The task is to find, among 10 crystals with the cubic perovskite structure that contain bromine, one with a band gap within 0.10 eV of 2.81 eV. Each candidate requires a separate LDA calculation in FLEUR MaX-R8.1. Crystal structures were relaxed beforehand with r2SCAN.

Values of mean atomic mass, already known for all candidates, are as follows.

| candidate | mean atomic mass (u) |
|---|---|
| CsGeBr3 | 89 |
| CsCaBr3 | 83 |
| CsPbBr3 | 116 |
| CsCdBr3 | 97 |
| CaTlBr3 | 97 |
| KPbBr3 | 97 |
| CsSnBr3 | 98 |
| CsHgBr3 | 115 |
| NaCaBr3 | 61 |
| CaLiBr3 | 57 |

Rule from earlier results, limited to crystals with the cubic perovskite structure that contain bromine: a higher mean atomic mass mostly goes with a smaller band gap. This rule guides the choice. The first run, on CsPbBr3, yields 1.52 eV. The result falls short of the target. The next candidate has a lower mean atomic mass: CsSnBr3 (98 u), giving 0.40 eV. The result for CsSnBr3 moved away from the target, contrary to the rule of thumb, so the mean atomic mass does not determine the outcome alone. The search continues. Since the value lies below the target, NaCaBr3 is chosen for its lower mean atomic mass of 61 u. It yields 2.84 eV. This is the crystal sought. The search is complete after three runs.